Matching a target phonon-limited resistivity at 300 K within crystals that contain germanium

A crystal is sought among 11 crystals that contain germanium whose phonon-limited resistivity at 300 K lies within 1 μΩ cm of 21 μΩ cm. The candidates are calculated in turn with PBEsol, run in the unnamed plane-wave code. Values of Drude plasma energy, known from earlier calculations, are as follows for each candidate.

\begin{tabular}{lrr}
\hline
candidate & structure & Drude plasma energy (eV) \\
\hline
SrPdGe3 & I4mm & 5.17 \\
TiTaGe2 & P4mm & 5.39 \\
Ca3GeN & Pm-3m & 2.86 \\
TiWGe2 & P4mm & 5.07 \\
TiTaSi3Ge & C2 & 4.25 \\
VWGe4 & P4/mmm & 3.52 \\
HfTiGe2 & P4/mmm & 2.48 \\
SrRhGe3 & I4mm & 4.18 \\
LaMg2Ge2 & P-3m1 & 4.24 \\
HfTiSi2Ge2 & F222 & 5.26 \\
SrMg2InGe & I4mm & 4.15 \\
\hline
\end{tabular}

For crystals that contain germanium, earlier results suggest that a higher Drude plasma energy usually comes with a lower phonon-limited resistivity at 300 K, so the choice follows that trend. The search begins with HfTiGe2, and the result is 43 μΩ cm. The last value is too high. Choosing a higher Drude plasma energy leads to VWGe4, with a Drude plasma energy of 3.52 eV, which gives 20 μΩ cm. Its result lies within the tolerance, so this is the crystal that was looked for.